The aim is to identify which of 12 crystals of space group I4/mmm has a maximum zone-centre phonon frequency without LO shift of 527.60 cm⁻¹, within 10.00 cm⁻¹. The maximum zone-centre phonon frequency without LO shift is calculated for one candidate at a time, using PBEsol in VASP. The table below lists the previously calculated mean nearest-neighbour distance for each of the candidates.

```
candidate   mean nearest-neighbour distance (Å)
Sn3SeS2                                   2.859
YSc2AlN4                                  2.142
YNi2Si2                                   2.428
Nb3CN2                                    2.176
Cs5Sr2Sb3                                 3.678
Ba2ZrO4                                   2.252
Ag3BrCl2                                  2.697
ZnCu2P2                                   2.387
Ba2HfSe2S2                                2.723
Ba3TeO2                                   2.703
CaRh2Ge2                                  2.581
RbSe2                                     2.636
```

In earlier results for crystals of space group I4/mmm, those with a larger mean nearest-neighbour distance have mostly shown a lower maximum zone-centre phonon frequency without LO shift. The search makes use of this relation when selecting candidates.

The first calculation is carried out for CaRh2Ge2 and yields a maximum zone-centre phonon frequency without LO shift of 270.90 cm⁻¹.

As the result is too low, a candidate with a smaller mean nearest-neighbour distance is taken next. For YSc2AlN4 (2.142 Å), the calculation gives 537.68 cm⁻¹.

From the last two results, a linear estimate indicates a mean nearest-neighbour distance of approximately 2.159 Å. The next candidate is therefore Nb3CN2 (2.176 Å), with the result 649.46 cm⁻¹.

The calculation for Nb3CN2 moves the result away from the target. Since this contradicts the rule of thumb, the mean nearest-neighbour distance cannot be the only relevant factor. The search proceeds with the remaining candidates. Being above the target, this result points to a crystal with a larger mean nearest-neighbour distance. YNi2Si2, whose mean nearest-neighbour distance is 2.428 Å, gives 400.12 cm⁻¹.

A linear estimate from the two most recent results puts the target near a mean nearest-neighbour distance of 2.299 Å. The nearest remaining candidate is Ba2ZrO4 (2.252 Å), which yields 531.40 cm⁻¹.

The value agrees with the target of 527.60 cm⁻¹ within the tolerance, so this crystal is the one being looked for.